This search covers 13 crystals of space group I-4m2 that contain oxygen and looks for a mean nearest-neighbour distance of 1.88 Å within 0.01 Å, using PET-MAD-S 1.6 as implemented in UPET for one candidate after another. The table below lists the mean atomic mass of each candidate, which is already known.

```
candidate  mean atomic mass (u)
InSi2SbO8                 35.06
Zr2SiPbO8                 45.48
GeO2                      34.88
ZrHfSi2O8                 37.82
LaNb2AgO7                 49.51
NbWO4                     56.79
InSi2PO8                  27.50
TaWO4                     71.46
HfWO4                     71.05
MgZn2O3                   33.84
LaAgSO                    73.71
ZrWO4                     56.51
Mg2Zn3O5                  32.47
```

Earlier results for crystals of space group I-4m2 that contain oxygen show that those with a higher mean atomic mass mostly have a larger mean nearest-neighbour distance. We use this to guide the choice among the candidates. We begin with LaAgSO and obtain 2.58 Å. Too high. The next candidate is InSi2PO8, with a lower mean atomic mass of 27.50 u, and it gives 1.69 Å. The linear estimate says a mean atomic mass of about 37.37 u. We pick ZrHfSi2O8, whose mean atomic mass of 37.82 u is the closest available, and obtain 1.71 Å. Since we fell short, we look for a higher mean atomic mass. LaNb2AgO7, at 49.51 u, gives 2.03 Å. A linear estimate from the last two results points to a mean atomic mass of about 44.03 u. The closest remaining candidate is Zr2SiPbO8, at 45.48 u. It gives 1.88 Å. This is within the tolerance, so the search ends with this crystal after five runs.